The target is a lattice parameter c of 4.0974 Å for Ba2ZrTiO6 (Pmm2), with a tolerance of 0.0030 Å. The setting varied is pressure. Each run is a PBEsol calculation in VASP. Only 0, 2, 4 and 6 GPa can be used as settings.

The search starts at 0 GPa. The result there is 4.1616 Å. So far the result is too high. Since pressure usually shortens the lattice parameters, the search moves to 2 GPa. The value there is 4.1381 Å. A linear estimate from the last two runs puts the target near 5.5 GPa. The run is made at 6 GPa, the closest available setting. The result is 4.0954 Å. The search ends here, after three runs. The result is within the tolerance.